The aim is to find the biaxial strain in its plane at which InSe (single layer) has an electron affinity of 3.99 eV, to within 0.01 eV. Calculations use LDA in VASP. The choice of setting is limited to 0, +1, +2 and +3 %.

First run: 0 %, giving 3.95 eV. The first run used a setting at one end of the range. Its result was too low. Only settings on one side remain, so the next run uses +2 %. It gives 4.03 eV. Drawing a straight line through the last two results gives about +1.0 %. At +1 %, the nearest setting, the result is 3.99 eV. That is close enough to 3.99 eV. No further runs are needed.